# Target maximum zone-centre phonon frequency without LO shift among crystals that contain molybdenum

Target: a maximum zone-centre phonon frequency without LO shift of 1026 cm⁻¹ ± 20 cm⁻¹, sought among 13 crystals that contain molybdenum. Each candidate is a separate PBEsol calculation in the unnamed code.

The candidates and their mean nearest-neighbour distances, as obtained in earlier calculations, are as follows:

| candidate | mean nearest-neighbour distance (Å) |
|---|---|
| Ta2ZnMo (Heusler) | 2.755 |
| ZrMo3N4 (P-6m2) | 2.176 |
| CsLiMoS4 (F-43m) | 2.495 |
| Zr2MoC2N (P3m1) | 2.235 |
| ZrMo2CN2 (P3m1) | 2.159 |
| WMoO6 (P4cc) | 1.812 |
| IrMo (Pmma) | 2.701 |
| Nb5Mo3 (P4/mmm) | 2.756 |
| TaMoN2 (Pmm2) | 2.184 |
| VMoC (I-4m2) | 1.994 |
| VMo2SiC4 (P3m1) | 1.955 |
| WMoB (P3m1) | 2.154 |
| MoN (WC type) | 2.166 |

Earlier results for crystals that contain molybdenum show that those with a larger mean nearest-neighbour distance mostly have a lower maximum zone-centre phonon frequency without LO shift, and this guided the choice of candidates.

Starting with Ta2ZnMo, the calculated maximum zone-centre phonon frequency without LO shift is 207 cm⁻¹. As the result falls short of the target, the next candidate has a smaller mean nearest-neighbour distance. WMoO6 (1.812 Å) yields 1034 cm⁻¹. The search ends with this crystal, whose result is within the tolerance.